From 9 films that contain potassium, a crystal with an ionisation energy of 7.14 eV, within 0.20 eV, was sought. Each candidate was calculated individually with HSE06@PBE in GPAW 26.7.0. Prior to these calculations, the structures were relaxed with PBEsol. For each candidate, the band gap was already available from earlier calculations and is listed here.

| candidate | crystal structure | film | band gap (eV) |
|---|---|---|---|
| K4ZnP2(11-20) | R-3m | 8.4 Å | 0.9 |
| CsKS(110) | half-Heusler | 10.9 Å | 2.6 |
| K2MgCl4(100) | I4/mmm | 7.4 Å | 5.5 |
| CsKCl2(110) | – | 9 Å, Cs at the surface | 5.1 |
| K4HgP2(11-20) | R-3m | 5.6 Å | 1.1 |
| KNa2SbS4(001) | I-42m | 3.9 Å | 3.5 |
| Cs2RbKS6(010) | Cm | 11.4 Å | 2.5 |
| K3Ag2Bi5S10(11-20) | – | 10 Å, Ag at the surface | 1.4 |
| KAgO2(010) | P2_1/c | 7.4 Å | 1.6 |

The choice was guided by earlier results for films that contain potassium, in which a larger band gap mostly went with a higher ionisation energy.

The initial candidate, K3Ag2Bi5S10(11-20), gave an ionisation energy of 5.72 eV. Since the value fell short of the target, the next candidate had a larger band gap. This was CsKS(110) (2.6 eV), which gave 3.87 eV. The result for CsKS(110) moved away from the target, against the rule of thumb, so the band gap did not determine the outcome by itself. The search continued. The next candidate, CsKCl2(110), was chosen for its larger band gap of 5.1 eV, because the previous value was too low. It gave 5.81 eV. The next candidate, K2MgCl4(100), was chosen for its larger band gap of 5.5 eV, because the previous value was too low. It gave 7.05 eV. With this result, the crystal that was looked for had been found.